**Setting the lattice parameter b of HfTi7Si7Ge (Pm) by pressure**

For HfTi7Si7Ge (Pm), the pressure is varied until the lattice parameter b equals 3.6640 Å within 0.0020 Å. Each run is an r2SCAN calculation in VASP 6.6.1. Runs are available only at the following settings: 0, 1.5, 3 and 4.5 GPa.

A first calculation at 3 GPa returns 3.6419 Å.

Pressure usually shortens the lattice parameters. With the value too low, this points to 0 GPa as the next setting. Result: 3.6627 Å. The result meets the target of 3.6640 Å within tolerance. The search ends after two runs.